This part of the data set records a search for the biaxial strain in the (001) plane that brings the strain normal to the plane of Si2GeO6 (C222) to 1.2 %, to within 0.1 %, using calculations with LDA in VASP. Calculations in this data set can be run only at -1, -0.5, +0.5 and +1 %, and no intermediate settings are available.

The search begins at -0.5 %, where the result is 0.6 %.

The result up to here was too low. Given that a crystal that is stretched in a plane usually gets thinner across it, the appropriate next setting was -1 %, and it gave 1.2 %.

The result falls within the tolerance around the target 1.2 %, which ended the search after two runs.